Picking a crystal by its volume per atom from crystals that contain aluminium

Which of 13 crystals that contain aluminium has a volume per atom of 22.841 Å³, within 0.400 Å³? I calculate the volume per atom with PBE in VASP 6.6.1, one candidate at a time.

The mean atomic mass is known for all candidates. The table below shows it.

| candidate | mean atomic mass (u) |
|---|---|
| V13Al9Fe8 (R3m) | 45.1 |
| KScTaAlO6 (P4mm) | 38.8 |
| AlGa4P2N3 (Cm) | 41.0 |
| Al5Cu2 (P6_3/mmc) | 37.4 |
| Cr4Al13As4 (F-43m) | 40.9 |
| AlInB6Sb4P4 (Cm) | 51.1 |
| Li2Al4NiPt (R-3m) | 46.9 |
| AlGaIn4As3P3 (Cm) | 72.8 |
| AlCo3 (Cu3Au type) | 50.9 |
| Zr3Al3C5 (P6_3/mmc) | 37.7 |
| AlGa5Sb3N3 (Pm) | 65.2 |
| Al2CoNiRu (I4mm) | 54.5 |
| Ba2Al4CoPd4 (Cmce) | 78.8 |

In earlier results for crystals that contain aluminium, the mean atomic mass and the volume per atom mostly rise together: a higher mean atomic mass usually means a larger volume per atom. I let this guide the search.

For AlGaIn4As3P3, the first candidate, I get a volume per atom of 25.966 Å³.

This is too high, so I take a crystal with a lower mean atomic mass next: AlGa5Sb3N3, whose mean atomic mass is 65.2 u. It gives 22.821 Å³.

That fits 22.841 Å³ within the tolerance, and the search ends after two runs.